Which biaxial strain in the (001) plane gives Zr2CN (C2/m) the density we want?

Calculations with AM05, run in SIESTA 5.4.2, are used here to find the biaxial strain in the (001) plane that brings the density of Zr2CN (C2/m) to 6.68 g/cm³ within 0.02 g/cm³. Not every setting is open to calculation. Runs can be carried out at 0, +1.2, +2.4 and +3.6 % only.

Starting at +2.4 %, the calculation gives 6.79 g/cm³. It is well established that stretching a crystal usually lowers its density. Given that the current value is too high, +3.6 % is the natural next choice, and it yields 6.67 g/cm³. With that, the target of 6.68 g/cm³ is met within the tolerance after two runs.